### Searching crystals that contain lutetium for a target band gap

The question is which of 11 crystals that contain lutetium has a band gap of 1.177 eV, within 0.100 eV. I calculated candidates one at a time using LDA in GPAW. The crystal structures were relaxed with r2SCAN before these calculations. The candidates, with their known mean atomic mass:

```
candidate	structure	mean atomic mass (u)
LuNi2Si2	I4/mmm	69.71
Lu2BiN	P4/nmm	143.23
Lu2TaNbO8	P2	62.65
LaLuTaNbO8	P2	59.64
Lu4Ti3O12	R-3	54.50
LuYSc2Ta4O16	C2	55.57
LuSe	rock salt	126.97
Lu2Si2O7	Fd-3m	47.10
LaLu2YO6	P4/mmm	67.38
LuNi2Ge2	I4/mmm	87.52
LuS	rock salt	103.52
```

In earlier results for crystals that contain lutetium, the band gap is mostly smaller when the mean atomic mass is higher. This trend guides the choice.

1. I started with LuYSc2Ta4O16, which gives 3.725 eV.
2. Since the result is above the target, I picked LuNi2Ge2, with a higher mean atomic mass of 87.52 u. Its result is 0.000 eV.
3. Drawing a straight line through the last two results points to a mean atomic mass near 77.42 u. I ran LuNi2Si2, with 69.71 u, and got 0.000 eV.
4. Below the target, so I went to a lower mean atomic mass. LaLuTaNbO8 (59.64 u) gives 3.486 eV.
5. By a straight line through the two latest results, the target lies near a mean atomic mass of 66.31 u. So next is LaLu2YO6, at 67.38 u: 1.163 eV.

That is close enough to 1.177 eV, so the search ends with this crystal.